## Search among crystals that contain germanium for a wanted formation energy

Among 9 crystals that contain germanium, we looked for a crystal with a formation energy of −0.690 eV/atom, within 0.090 eV/atom. Each candidate was calculated separately with HSE06 in VASP. Earlier calculations had given the volume per atom for every candidate. The values were as follows.

```
candidate           volume per atom (Å³)
In4GeP2Te (I-42m)                 28.966
ZnCu2GeS4 (P1)                    18.874
TiGeO4 (I-4)                      21.485
Be2SiGeAs2P2 (P1)                 18.026
ZrSiGeSnO8 (I-4m2)                11.180
Cd2Ag4GeSnS8 (Pm)                 24.037
BeCu2GeSe4 (I-4)                  20.396
Mg3BeGe4P8 (C2)                   20.822
Ga2CdGeAs4 (I-42m)                24.069
```

We used a trend seen in earlier results for crystals that contain germanium: a larger volume per atom mostly went with a higher formation energy. We started with In4GeP2Te, which gave −0.239 eV/atom. Since the value was too high, the next candidate had a smaller volume per atom. This was Ga2CdGeAs4, with a volume per atom of 24.069 Å³, and it gave −0.306 eV/atom. That was too high, so a crystal with a smaller volume per atom came next: TiGeO4, whose volume per atom was 21.485 Å³. It gave −2.475 eV/atom. Drawing a straight line through the last two results gave a volume per atom of about 23.612 Å³ for the target. We chose Cd2Ag4GeSnS8, whose volume per atom of 24.037 Å³ was nearest among those left, and obtained −0.439 eV/atom. The search ended without a match. From the results so far and the rule that guided the search, the wanted crystal was expected to have a volume per atom between 21.485 Å³ and 24.037 Å³, but none of the untried candidates fell in that range. The closest result was that of Cd2Ag4GeSnS8, at −0.439 eV/atom.